For AlPt (P2_13), the pressure is sought at which the elastic constant C44 comes to 71 GPa (within 1 GPa). Calculations with PET-OMAD-S in UPET were used for this. The available settings are limited to 0, 2.5, 5 and 7.5 GPa.

A first calculation was made at 0 GPa, giving 67 GPa.

A result that is too low at the edge of the range leaves only one direction open. Accordingly, 2.5 GPa was chosen next, giving 71 GPa. The target of 71 GPa is thus met within tolerance, and the search stops here.